## Selecting from crystals that contain aluminium by volume per atom

Which of 16 crystals that contain aluminium has a volume per atom of 11.4 Å³, within 0.4 Å³? We calculate the volume per atom one candidate at a time with PBEsol in VASP. Below, each candidate is listed with its mean atomic mass, which we already know.

```
candidate            mean atomic mass (u)
Al8B4P9N3 (P1)                      24.16
BaAlSi (P-6m2)                      64.13
AlIn3N4 (Cm)                        53.43
Hf3Al3W2Mo2N10 (P1)                 65.80
Al3InN4 (Cm)                        31.47
Al2Ru (P6_3/mmc)                    51.68
YAlRh (Pnma)                        72.93
Al2Cu (I4/mcm)                      39.17
Al3Ag (Cu3Au type)                  47.20
Al2O3 (R3m)                         20.39
Ti3Al5 (P4/mmm)                     34.81
YAlNi (P-62m)                       58.19
ScAlH6 (Fm-3m)                       9.75
Al3GaO6 (R3)                        24.67
Ti3Al (P3m1)                        42.65
GaAl3N4 (P4/mmm)                    25.84
```

Earlier results for crystals that contain aluminium show that those with a higher mean atomic mass mostly have a larger volume per atom. We use this to guide the choice.

First up is Al2O3. Its volume per atom is 9.1 Å³. The value falls short, so we look for a higher mean atomic mass. Al3InN4 has 31.47 u and gives 11.6 Å³. That matches the target of 11.4 Å³, so this is the crystal we were looking for, found after two runs.